**The surface energy of films with (11-20) faces and the search for a set value**

Which of 16 films with (11-20) faces has a surface energy of 0.289 J/m², within 0.060 J/m²? We calculate the surface energy with SevenNet-0 in SevenNet 0.13.0, one candidate at a time.

The table lists the mean nearest-neighbour distance for each candidate. These values come from earlier calculations.

```
candidate         crystal structure    film  mean nearest-neighbour distance (Å)
MnB2(11-20)                  P6/mmm   4.5 Å                                1.866
TiMoC2(11-20)                 P-6m2   3.6 Å                                2.007
NiPdSi4(11-20)                 R-3m   3.9 Å                                2.286
TiSe(11-20)               NiAs type   5.0 Å                                2.523
MgHgSe2(11-20)                  R3m   8.6 Å                                2.573
NaTaN2(11-20)                  R-3m   9.3 Å                                2.097
AlGaIn2N4(11-20)               P3m1   8.4 Å                                1.974
Sr2SO(11-20)                   R-3m   3.9 Å                                2.460
ScInSe2(11-20)                  R3m   5.7 Å                                2.656
Al2CuAg(11-20)                P-6m2   4.3 Å                                2.521
Pb2SeS(11-20)                  R-3m   8.5 Å                                2.781
CoNiSi4(11-20)                 R-3m   5.6 Å                                2.279
Zn3GeO4(11-20)                  R3m   5.1 Å                                1.905
AlInBiSb(11-20)                 R3m   6.9 Å                                2.739
AlP(11-20)                 wurtzite  11.6 Å                                2.351
CoNiSi3Ge(11-20)                R3m   3.8 Å                                2.303
```

For films with (11-20) faces, a larger mean nearest-neighbour distance mostly means a lower surface energy. We use this to choose the next candidate.

The search begins with ScInSe2(11-20), which gives 0.437 J/m².

Too high. We move to a larger mean nearest-neighbour distance and pick AlInBiSb(11-20), whose mean nearest-neighbour distance is 2.739 Å. This gives 0.317 J/m².

The target of 0.289 J/m² is met by AlInBiSb(11-20), with 0.317 J/m².